To find a crystal with a surface energy of 1.87 J/m², within 0.05 J/m², among 11 films that contain copper, the candidates are calculated successively with r2SCAN in GPAW.

The mean nearest-neighbour distance of each candidate is known from earlier calculations and is listed below.

| candidate | crystal structure | film | mean nearest-neighbour distance (Å) |
|---|---|---|---|
| Al4CuRu(11-20) | R-3m | 6.1 Å | 2.460 |
| CuBr(110) | zinc blende | 10.1 Å | 2.412 |
| Cu3Sn(0001) | P6_3/mmc | 4.2 Å | 2.593 |
| Cu2Sn3(0001) | P6_3/mmc | 18.8 Å | 2.638 |
| Cu2Pt(100) | I4/mmm | 6.9 Å | 2.482 |
| TiCu2(001) | Cmcm | 8.7 Å | 2.550 |
| Sr2CuO4(001) | I4/mmm | 12.2 Å | 2.097 |
| BaCu2As2(101) | I4/mmm | 11.8 Å | 2.580 |
| Ti2AlCu(110) | Pmmm | 6.9 Å | 2.660 |
| CuGeAsSe(11-20) | R3m | 7.9 Å | 2.374 |
| GaCuS2(110) | I-42d | 9.4 Å | 2.254 |

The choice is guided by a trend in earlier results for films that contain copper: those with a larger mean nearest-neighbour distance mostly show a higher surface energy. The first calculation, for Al4CuRu(11-20), gives a surface energy of 1.47 J/m². This result is too low, so a crystal with a larger mean nearest-neighbour distance is taken next: BaCu2As2(101), with a mean nearest-neighbour distance of 2.580 Å. It gives 0.66 J/m². Against the expected tendency, BaCu2As2(101) lies further from the target than before. The mean nearest-neighbour distance evidently does not determine the outcome on its own, and the search proceeds. Being too low, this value points to a crystal with a larger mean nearest-neighbour distance. Ti2AlCu(110), with 2.660 Å, is calculated next and gives 1.89 J/m². This crystal is therefore the one sought, and the search ends.